Search among crystals of two elements by minimum direct gap

Among 9 crystals of two elements, a crystal with a minimum direct gap of 3.2 eV within 0.2 eV is sought. The minimum direct gap is calculated for one candidate at a time, with AM05 in VASP. Before these calculations, the structures were relaxed with PBEsol.

The table below lists the known mean atomic mass of each candidate.

| candidate | structure | mean atomic mass (u) |
|---|---|---|
| GeO2 | P6_422 | 34.9 |
| CaCl2 | Pnnm | 37.0 |
| ZrS2 | I4_1/amd | 51.8 |
| ZrO2 | Pnma | 41.1 |
| GaCl3 | R-3c | 44.0 |
| SiGe3 | R3m | 61.5 |
| ZrS2 | Pa-3 | 51.8 |
| SnC | zinc blende | 65.4 |
| Si5Ge | C2/m | 35.5 |

Earlier results for crystals of two elements show that those with a higher mean atomic mass mostly have a smaller minimum direct gap. For crystals of two elements, this is used to guide the choice.

For SiGe3, the first candidate, a minimum direct gap of 0.4 eV is obtained. With the result too low, GaCl3 is calculated next, as its mean atomic mass of 44.0 u is lower. The value obtained is 1.8 eV. A lower mean atomic mass is sought because the last value is too low. The candidate Si5Ge (35.5 u) is taken and gives 0.8 eV. The result for Si5Ge moved away from the target, against the rule of thumb, so the mean atomic mass is not all that counts. The search is continued. As the last value lies below the target, GeO2, with a lower mean atomic mass of 34.9 u, follows. It yields 3.1 eV. The crystal sought is thereby found, and no further candidates are examined.